# Setting the minimum direct gap of Sr2ZrO4 (I4/mmm) through control of biaxial strain in the (001) plane

The question addressed here is at which biaxial strain in the (001) plane the minimum direct gap of Sr2ZrO4 (I4/mmm) equals 3.54 eV to within 0.02 eV. Calculations with LDA in Quantum ESPRESSO are used to answer it. Geometries were taken from a prior relaxation with r2SCAN. The available runs are restricted to the settings -4.5, -3, -1.5 and 0 %.

The initial run is made at 0 % and gives 3.27 eV. Because the initial run was made at the extreme setting and its value was too low, the search could continue in one direction only. At −1.5 % the value is 3.40 eV.

A straight line through the last two runs reaches the target at about −3.1 %. The nearest available setting is −3 %, which gives 3.54 eV. With this result the target of 3.54 eV is met within the tolerance, and the search ends.